I am looking for the share of W replaced by Nb at which the lattice parameter b of Ta3W5 (Pmmm) comes to 4.566 Å (within 0.003 Å), using optB88-vdW in SIESTA 5.4.2. I can only run calculations at the following settings: 0, 20, 60, 80 and 100 %.

My first calculation was at 60 %. The result is 4.617 Å. This is too high. One run does not tell me which direction to go, so I made a second run at 80 %, which gives 4.659 Å. Fitting a line to the last two runs puts the target at about 36 %, so I went to 20 % as the nearest setting. It gives 4.564 Å. This result lies within the tolerance, and I ended the search at this point.

Below is the full list of my runs up to this point, given in the order I ran them.

```
share replaced (%)  b (Å)
60                  4.617
80                  4.659
20                  4.564
```